Here the biaxial strain in its plane is varied until the calculated mean nearest-neighbour distance of HfMoS4 (single layer) lies within 0.001 Å of 2.484 Å. All runs use MACE-MPA-0 in MACE. The available settings are 0, +0.75, +1.5 and +2.25 %, and runs at any other setting are not possible.

The search begins at 0 %, where the calculation gives 2.465 Å. It is known that stretching a crystal usually moves its atoms apart. With the value so far too low, the workflow continues on the side this indicates and calculates +1.5 %, which yields 2.478 Å. Following a straight line through the previous two runs, the target should lie near +2.19 %. The nearest setting that can be used is +2.25 %, and it yields 2.484 Å. With this, the target of 2.484 Å is met within the tolerance, and no further runs are needed.